We want the pressure at which the mean nearest-neighbour distance of In2Ge2O7 (C2/m) reaches 1.821 Å, within 0.001 Å, and we find it with SevenNet-l3i5 calculations in SevenNet. We can only run calculations at 0, 2.5, 5, 7.5 and 10 GPa, so those are the settings we have to work with.

We begin with 0 GPa, which gives 1.837 Å.
Right now we are too high. Here the physics helps: pressure usually brings the atoms closer together. That points us to 2.5 GPa, which gives 1.829 Å.
If we draw a straight line through the last two points, it reaches the target near 5.0 GPa. We run the closest available setting, 5 GPa, and get 1.821 Å.
Close enough: the result sits within the tolerance, so the search ends here.